**Search over biaxial strain in its plane for a target electron affinity of MoSe2 (single layer)**

At which biaxial strain in its plane does the electron affinity of MoSe2 (single layer) reach 4.201 eV, within 0.030 eV? Calculations with r2SCAN in GPAW are used to find it. The available settings are -2, -1, 0, +1 and +2 %, and runs at any other setting are not possible.

The search begins at 0 %, which gives 4.064 eV. The value is too low, and a single point gives no direction. A second run at +2 % gives 4.359 eV. The last two results, joined by a straight line, reach the target at about +0.9 %. At +1 %, the nearest available setting, the result is 4.215 eV. That meets the target of 4.201 eV. Search complete.